Our task is to locate the strain along [1-100] under uniaxial stress that brings the Fermi velocity of AuSn (NiAs type) to 11.126 ×10⁵ m/s, within 0.020 ×10⁵ m/s, by means of PBEsol calculations in FLEUR MaX-R8.1. All structures entered the calculations in the form obtained from an earlier relaxation with r2SCAN. Only the settings 0, +1, +2 and +3 % may be used for runs. Intermediate values are not accessible.

The first run, at 0 %, gives 11.492 ×10⁵ m/s. The first run was made at the extreme setting, and the value obtained is too high. Only settings on one side remain, so +1 % is taken next. It gives 11.405 ×10⁵ m/s.

The last step went in the right direction but not far enough, so we go further, to +2 %. This gives 11.281 ×10⁵ m/s. From a linear estimate based on the last two runs, the target should be reached at about +3.3 %. The run at +3 %, the nearest possible setting, gives 11.138 ×10⁵ m/s. The result is within the tolerance, so the target of 11.126 ×10⁵ m/s is met and no further runs are needed.